# Screening crystals of four elements for a given mean nearest-neighbour distance

The task is to find a mean nearest-neighbour distance of 1.999 Å, within 0.030 Å, among 13 crystals of four elements. Candidates are calculated one at a time using PBE in Quantum ESPRESSO 7.5. We start from the mean atomic mass of each candidate, already available and shown below.

```
candidate	mean atomic mass (u)
TaNbAg2O6 (R3)	58.56
Ba2CuSb2O6 (I4/mmm)	61.61
La2ZrS2N2 (P-6m2)	65.88
CoNi3Si3Ge (Pm)	48.99
AlInCdO4 (Imma)	45.46
BaTi2PbO6 (P4mm)	53.63
Mg4SiSnO8 (F-43m)	26.57
Si2GeSnO8 (Immm)	31.29
K2NaNb3S9 (P3m1)	44.56
YAl2GaO6 (R3)	30.86
ZrAu2PbSe4 (Imm2)	126.03
Hf2TiSi3C6 (P31m)	46.76
Li2TiMoO6 (R3)	25.37
```

For crystals of four elements, earlier results link a higher mean atomic mass to a larger mean nearest-neighbour distance in most cases. Candidates are picked with this in mind. Starting with Hf2TiSi3C6, we obtain 1.947 Å. This is too low, so the next candidate has a higher mean atomic mass: BaTi2PbO6, with 53.63 u. It gives 2.020 Å. This is within the tolerance, so this crystal is the one sought.